Which of 15 crystals of space group Cmmm reaches a density of states near the Fermi level of 0.79 states/eV per atom, to within 0.04 states/eV per atom? Candidates are calculated in turn with r2SCAN+rVV10 in VASP. The following table collects the volume per atom of each candidate from earlier calculations.

| candidate | volume per atom (Å³) |
|---|---|
| AlAuH4 | 10.84 |
| GaAuH4 | 11.18 |
| Nb3Au | 17.81 |
| Ni2Pt3Si3Ge2 | 14.66 |
| AgW3 | 15.94 |
| YAuH4 | 10.84 |
| ZrSi | 18.15 |
| ZrHf | 22.32 |
| Nb3Pd | 17.21 |
| ZrTi2Si2Ge | 16.11 |
| HfTa2NbC4 | 11.39 |
| TaSi | 15.51 |
| NbAg | 17.26 |
| Nb3Cu | 16.61 |
| TiMo | 15.74 |

For crystals of space group Cmmm, earlier results link a larger volume per atom with a higher density of states near the Fermi level in most cases, which indicates where to look next.

For GaAuH4, the first candidate, the result is 0.01 states/eV per atom.

A value that is too low calls for a larger volume per atom, so Nb3Pd, whose volume per atom is 17.21 Å³, is calculated next, giving 0.81 states/eV per atom.

This crystal is the one sought, which ends the search after two runs.